Band gap of SnO (P4/nmm) as a function of number of layers

At what number of layers is the band gap of SnO (P4/nmm) equal to 1.0 eV, within 0.1 eV? PBE+D3(BJ) calculations in VASP give the answer. The search is limited to 1, 2, 3 and 5 layers, as runs at other settings are not possible.

First run: 3 layers, result 0.5 eV. This falls short of the target. To find the direction, a second run is made at 5 layers. The result is 0.2 eV. Wrong direction. The next run is on the other side, at 2 layers, with 1.0 eV. That result is close enough to 1.0 eV. The search stops after three runs.